The search covers 14 crystals that contain arsenic and seeks a minimum direct gap of 0.642 eV, within 0.060 eV. The minimum direct gap of each candidate is calculated separately with GLLB-SC in GPAW. The crystal structures used in these calculations had previously been relaxed with PBEsol.

The candidates and their known mean atomic mass are listed in the table below.

| candidate | structure | mean atomic mass (u) |
|---|---|---|
| TaPb2AsO6 | Amm2 | 76.63 |
| Al2Ga2SbAsP2 | Cm | 56.51 |
| Al2SbAs | P-4m2 | 62.66 |
| Ga3AlAs4 | I-42m | 66.98 |
| Ga2AsP | P-4m2 | 61.34 |
| Al2SbAs | Pmn2_1 | 62.66 |
| Al2In2BAs5 | Cm | 66.90 |
| GaIn3As2P2 | Amm2 | 78.25 |
| Al2GaIn3As3P3 | Cm | 65.49 |
| In2BSbAs2 | Imm2 | 85.34 |
| Al2In2As3P | Cm | 67.42 |
| Al4Ga4AsP7 | P3m1 | 42.41 |
| SrCd2As2 | P-3m1 | 92.46 |
| GaIn3As2P2 | Cm | 78.25 |

Within crystals that contain arsenic, earlier results link a higher mean atomic mass to a smaller value of minimum direct gap in most cases. The candidates are chosen accordingly.

First, Al4Ga4AsP7 is calculated, giving a minimum direct gap of 2.133 eV. This result is too high, so the next candidate has a higher mean atomic mass: Al2In2As3P, with 67.42 u. It gives 1.789 eV. Because the result is too high, In2BSbAs2 is calculated next. Its mean atomic mass of 85.34 u is higher, and it yields 0.315 eV. Because the result is too low, GaIn3As2P2 (Amm2) is calculated next. Its mean atomic mass of 78.25 u is lower, and it yields 0.626 eV. The crystal therefore meets the requirement, and no further candidate is examined.